One candidate at a time, LDA calculations in VASP 6.6.1 give the band gap of 12 crystals that contain calcium until one reaches 1.9 eV, within 0.2 eV. For each candidate, earlier calculations have already given the formation energy:

\begin{tabular}{lrr}
\hline
candidate & structure & formation energy (eV/atom) \\
\hline
CaIn2 & P6\_3/mmc & -0.56 \\
CaMgSe2 & C2/m & -1.57 \\
BaCaSn2O6 & Pm & -2.55 \\
CaCdSn & P-62m & -0.59 \\
SrCaTa2O6 & Imm2 & -3.27 \\
CaBe2As2 & P-3m1 & -0.67 \\
BaCaSn2O6 & P4/mmm & -2.54 \\
Sr2CaZr3O9 & Cmmm & -3.61 \\
Ca2CdO3 & P-3m1 & -2.72 \\
Ca2TaBiO6 & P4/mmm & -2.48 \\
CaHfO3 & Pnma & -3.83 \\
Rb4Ca3CdCl12 & Im-3m & -2.23 \\
\hline
\end{tabular}

The choice rests on earlier results for crystals that contain calcium. There, the band gap is mostly smaller where the formation energy is higher. First up: CaCdSn. Result: 0.0 eV. The last result is below the target, so the search moves to a lower formation energy. CaMgSe2, with -1.57 eV/atom, gives 2.0 eV. Done in two runs: this crystal is the one that was looked for.